Using RPBE in SIESTA, we searched among 12 crystals of space group R3 for one whose band gap is 3.013 eV, allowing a deviation of 0.100 eV, and calculated the candidates one by one. All calculations start from structures that had previously been relaxed with PBEsol.

The following table lists the candidates together with their mean atomic mass, known in advance.

| candidate | mean atomic mass (u) |
|---|---|
| MgZn3Si2Sn2O12 | 35.3 |
| Zn2SiSnO6 | 37.4 |
| Na2TaNbO6 | 41.6 |
| AlGa2InO6 | 37.7 |
| Y3Sc2In3O12 | 44.7 |
| In3BiO6 | 64.9 |
| ScTiBi2O6 | 60.7 |
| MgZnSiSnO6 | 33.2 |
| ScAlBi2O6 | 58.6 |
| AlGa2InS6 | 47.4 |
| Sc2Ga3In3O12 | 41.8 |
| AlGa2InSe6 | 75.5 |

Within crystals of space group R3, earlier results show the mean atomic mass and the band gap moving in opposite directions for the most part, with a higher mean atomic mass mostly meaning a smaller band gap, and this informed the order of the search.

For Na2TaNbO6, the first candidate, the band gap turned out to be 2.584 eV.

As that fell short of the target, Zn2SiSnO6 followed, a crystal with a lower mean atomic mass (37.4 u), and it gave 2.570 eV.

The result for Zn2SiSnO6 moved away from the target, contrary to the rule of thumb, so the mean atomic mass is evidently not all that counts. We continued the search from there. With the value below the target, we moved to MgZnSiSnO6, whose mean atomic mass of 33.2 u is lower, and found 3.049 eV.

With this result the sought crystal had been found, and no further candidates were examined.